At which share of Si replaced by Ga does the lattice parameter b of Si (C2/m) reach 3.903 Å, within 0.002 Å? This is determined by calculations with CHGNet 0.3.0 in the chgnet package. No settings other than 0, 3.12, 6.25 and 12.5 % can be run.

Run 1, at 3.12 %: 3.911 Å. Result too high. A second setting, 0 %, is tested to fix the direction. It gives 3.913 Å.

A straight line through the last two runs reaches the target at about 15.6 %. The nearest available setting, 12.5 %, gives 3.897 Å. The last two runs, joined by a straight line, put the target near 7.8 %. At 6.25 %, the nearest available setting, 3.908 Å is obtained. The results for the neighbouring settings 6.25 % and 12.5 % enclose the target of 3.903 Å, but neither lies within the tolerance, so no suitable setting was found. The nearer of the two is 6.25 %, which gave 3.908 Å. Interpolating linearly, the target is reached at about 9.1 %.